Among 10 crystals that contain tungsten, we look for one with an effective hole mass of 0.66 mₑ, within 0.01 mₑ. The effective hole mass is calculated for one candidate at a time with r2SCAN in VASP. The atomic positions and cell shapes come from an earlier relaxation with PBE+D3(BJ), a different method from the one used for the values themselves. The starting point is the minimum direct gap of each candidate, which earlier calculations have already supplied:

| candidate | structure | minimum direct gap (eV) |
|---|---|---|
| WMo3Se5S3 | P3m1 | 0.540 |
| WMoTe2Se2 | P3m1 | 1.276 |
| W2Se3S | Pmn2_1 | 1.289 |
| WMo3S8 | Imm2 | 1.641 |
| WMoSeS3 | Cm | 1.650 |
| W3MoS8 | Imm2 | 1.658 |
| WMoS4 | R3m | 1.679 |
| W2Mo2SeS7 | Pm | 1.581 |
| WTeS | C2/m | 1.220 |
| WMoO4 | P-6m2 | 1.471 |

Among crystals that contain tungsten, a larger minimum direct gap has mostly gone together with a smaller effective hole mass in earlier results, and the search makes use of this.

The calculation for WMoTe2Se2, the first candidate, gives 0.97 mₑ. The last result lies above the target, which calls for a larger minimum direct gap. The candidate WMoS4, at 1.679 eV, yields 0.63 mₑ. A linear estimate from the two latest results suggests a minimum direct gap of roughly 1.643 eV. Among those not yet tried, WMo3S8 is nearest, with 1.641 eV. Its result is 0.67 mₑ. The value now falls within the accepted range around the target, so this is the crystal the search was after.